This section looks for the shear strain between [110] and [001] at which the maximum zone-centre phonon frequency without LO shift of SrTiO3 (cubic perovskite) comes to 539.0 cm⁻¹ (to within 0.5 cm⁻¹). The calculations use PBEsol in GPAW. Only the settings 0, +0.75, +1.5 and +2.25 % are available for calculation.

At 0 %, the starting point, the result is 535.8 cm⁻¹. With the first run already at an end of the range and its value too low, there was just one direction left to go. Moving that way to +1.5 % gave 542.1 cm⁻¹. A straight line through the last two runs reaches the target at about +0.76 %. The nearest available setting is +0.75 %, which gives 539.0 cm⁻¹. That is close enough to the target to count, and the search ends here.